### Searching films with (10-10) faces for a given surface energy

The target is a surface energy of 2.4 J/m², with a tolerance of 0.1 J/m², among 13 films with (10-10) faces. Each candidate is calculated separately with PET-MAD-S 1.6 in UPET.

The mean nearest-neighbour distance of each candidate is already known from earlier calculations:

| candidate | crystal structure | film | mean nearest-neighbour distance (Å) |
|---|---|---|---|
| RbZnBr3(10-10) | P6_3/mmc | 19.1 Å | 2.81 |
| Ta2NbN3(10-10) | P-62m | 13.5 Å | 2.06 |
| AlN(10-10) | wurtzite | 16.2 Å | 1.85 |
| NbAl2Ru3(10-10) | P-3m1 | 3.8 Å | 2.52 |
| Pd2Si(10-10) | P-62m | 22.4 Å | 2.44 |
| Sn2PbS3(10-10) | P-3m1 | 3.6 Å | 2.54 |
| AlW2N(10-10) | P6_3/mmc | 4.9 Å | 2.22 |
| Al6CuPt2(10-10) | P-3m1 | 10.8 Å | 2.46 |
| CsCdBr3(10-10) | P6_3/mmc | 19.8 Å | 2.98 |
| ScAl2GaO6(10-10) | P-3m1 | 8.2 Å | 1.85 |
| YIn2N3(10-10) | P-3m1 | 8.9 Å | 2.21 |
| NbN(10-10) | NiAs type | 12.9 Å | 2.18 |
| CaLi2(10-10) | P6_3/mmc | 5.3 Å | 3.17 |

Among films with (10-10) faces, a larger mean nearest-neighbour distance has mostly gone with a lower surface energy in earlier results, so the next candidate is chosen accordingly.

Starting with Sn2PbS3(10-10), the calculated surface energy is 0.4 J/m². Since the value falls short, a candidate with a smaller mean nearest-neighbour distance comes next. That is AlN(10-10) (1.85 Å), which gives 2.4 J/m². That result is within the tolerance of the target, so this is the crystal the search was after.